## Share of Te replaced by S required for a target mean nearest-neighbour distance in ZrTe (WC type)

At which share of Te replaced by S does the mean nearest-neighbour distance of ZrTe (WC type) come to 2.77 Å, within 0.02 Å? Calculations with r2SCAN in the unnamed code answer this. Runs are possible at 0, 33.3, 66.7 and 100 % and at no other setting.

The search begins at 66.7 %. The result is 2.70 Å.
This is too low, and one run alone does not show which way to go, so a second run is made at 0 %. It gives 2.93 Å.
A linear estimate from the last two runs puts the target at about 46 %. We run the nearest available setting, 33.3 %, and get 2.82 Å.
Since 33.3 % and 66.7 % are adjacent settings and their results enclose 2.77 Å without meeting the tolerance, no setting satisfies the search. The nearest result, 2.82 Å, belongs to 33.3 %. Linear interpolation between the two results suggests about 47 % for 2.77 Å.